Question: which of these 16 crystals that contain antimony reaches a mean nearest-neighbour distance of 2.6284 Å, within 0.0200 Å? We answer it with PET-OMat-S in UPET 0.3.1, one candidate per run. For every candidate, the mean atomic mass is known in advance. Here it is.

| candidate | mean atomic mass (u) |
|---|---|
| AlBSbAs (Pc) | 58.6 |
| Ga2In2Sb3As (Pmm2) | 101.2 |
| InBSb2 (R3m) | 92.3 |
| Al2GaTlSb4 (P-4m2) | 101.9 |
| GaSb3As4 (R3m) | 91.8 |
| Na3SbS4 (I-43m) | 39.9 |
| Sr2GaSbO6 (Fm-3m) | 46.3 |
| GaIn3Sb3As (Pmm2) | 106.8 |
| In5SbAs4 (I-4m2) | 99.6 |
| In3SbAs2 (P3m1) | 102.7 |
| MgZn2SbP (P4mm) | 61.6 |
| ScHfSb (P4/nmm) | 115.1 |
| In5Sb2AsP2 (Cm) | 95.4 |
| Ca3Ag2AuSb2P (Pm) | 89.7 |
| LiCu2Sb2 (I4/mmm) | 75.5 |
| Si5GeSb8 (Pm) | 84.8 |

For crystals that contain antimony, earlier results show that a higher mean atomic mass mostly goes with a larger mean nearest-neighbour distance. We use this to pick the next candidate. First we calculate Sr2GaSbO6. Its mean nearest-neighbour distance is 2.1605 Å. The result is too low, so we go to a higher mean atomic mass. The next candidate is In5SbAs4 (mean atomic mass 99.6 u). We get 2.7074 Å. We draw a straight line through the last two results. It points to a mean atomic mass of about 91.9 u. The closest remaining crystal is GaSb3As4 (91.8 u). Its result is 2.6408 Å. So this crystal is the one we wanted. We stop.